# Setting the minimum direct gap of SiC (wurtzite) by biaxial strain in the (0001) plane

We want the biaxial strain in the (0001) plane at which SiC (wurtzite) has a minimum direct gap of 3.81 eV, give or take 0.01 eV. I used PBE in VASP 6.6.1 to find it. The runs are limited to -1, -0.5, 0, +0.5 and +1 %.

I started at 0 %. That gives 3.94 eV. That is too high. One run doesn't show which way to go, so I made a second one at -1 %. It gives 4.07 eV. From the last two runs, a linear estimate gives about +1.00 %. The closest available choice is +1 %. The result there is 3.81 eV. That result meets the target within the tolerance. No further runs are needed.